### Finding the pressure that sets the lattice parameter a of Mg2Ge (antifluorite)

The target is a lattice parameter a of 6.35 Å for Mg2Ge (antifluorite), with a tolerance of 0.01 Å. The pressure is varied, and each setting is calculated with r2SCAN in VASP. Only the values 0, 1, 2 and 3 GPa can be sampled in the calculations.

A first run at 1 GPa yields 6.32 Å.

The value so far is too low. We know that pressure usually shortens the lattice parameters. The next run therefore used 0 GPa. It gave 6.35 Å. This result lies close enough to the target of 6.35 Å. The search stops after two runs.